Target: a maximum zone-centre phonon frequency without LO shift of 1569.44 cm⁻¹ for BN (Fmm2), within 10.00 cm⁻¹, reached by adjusting the biaxial strain in the (010) plane. Each run is an optB88-vdW calculation in SIESTA. Runs can be performed at the following settings only: -3.6, -2.4, -1.2 and 0 %.

The first run is made at 0 %. Result: 1366.51 cm⁻¹. The result from the first run, made at one end of the settings, is too low. The search is thus confined to one side, and -2.4 % follows. The value obtained is 1502.49 cm⁻¹. The last two runs, joined by a straight line, point to about -3.6 %. At -3.6 %, the nearest available, 1567.69 cm⁻¹ is obtained. This is close enough to the target. The search was completed in three runs.